Here the goal is a shear modulus of 42.9 GPa, to within 3.0 GPa, among 13 crystals that contain phosphorus. I did the calculations one by one with MACE-MPA-0 in MACE 0.3.16. Earlier calculations give the volume per atom of each candidate, listed in the table below.

| candidate | structure | volume per atom (Å³) |
|---|---|---|
| SrCo2AsP | P4/mmm | 17.474 |
| TaP4 | C2/c | 17.149 |
| GaIn2AsP2 | P3m1 | 25.733 |
| Co3Bi2P2 | C2/m | 16.878 |
| Al6AsP2N3 | P3m1 | 15.475 |
| Mn2CoNiP2 | Pmn2_1 | 11.328 |
| AlGa4As4P | I-4m2 | 23.024 |
| Ta2Nb2AsP3 | Cm | 15.967 |
| Ga2In2SbP3 | Cmm2 | 25.837 |
| Li5PCl2 | P2/m | 18.458 |
| Al2Ga4As3P3 | P1 | 22.245 |
| SnSbPS6 | R3 | 22.222 |
| Ga6Sb3AsP2 | P31m | 25.882 |

For crystals that contain phosphorus, earlier results show that those with a larger volume per atom mostly have a lower shear modulus, so I used that to guide the choice.

I started with Ga6Sb3AsP2, which gives 30.3 GPa. That is too low. The next candidate has a smaller volume per atom. It is AlGa4As4P, at 23.024 Å³, and it gives 36.9 GPa. To bring the value up, SnSbPS6 is chosen for its smaller volume per atom (22.222 Å³). Result: 17.6 GPa. That result for SnSbPS6 goes against the trend, so the volume per atom alone doesn't decide it. I continued from this point. To bring the value up, Li5PCl2 is chosen for its smaller volume per atom (18.458 Å³). Result: 9.7 GPa. That result for Li5PCl2 goes against the trend, so the volume per atom alone doesn't decide it. I continued from this point. To bring the value up, Mn2CoNiP2 is chosen for its smaller volume per atom (11.328 Å³). Result: 90.4 GPa. A linear estimate from the last two results gives a volume per atom of roughly 15.525 Å³, so I went with Al6AsP2N3 (15.475 Å³), the closest left, and got 43.9 GPa. So this crystal is the answer, after six runs.